# Lu (hcp): finding the right thickness of a film with (0001) faces for a target mean nearest-neighbour distance

So for Lu (hcp), we're looking for the thickness of a film with (0001) faces where the mean nearest-neighbour distance comes out at 3.3511 Å, within 0.0006 Å. The runs are PBE, done in SIESTA. Runs are possible at 8.2, 10.9, 13.7 and 16.4 Å. That's the full list.

Start with 13.7 Å. It comes out at 3.3625 Å. That's too high. One run doesn't tell us which way to go. So we try 8.2 Å next. It gives 3.3510 Å. That is inside the tolerance. We end the search after two runs.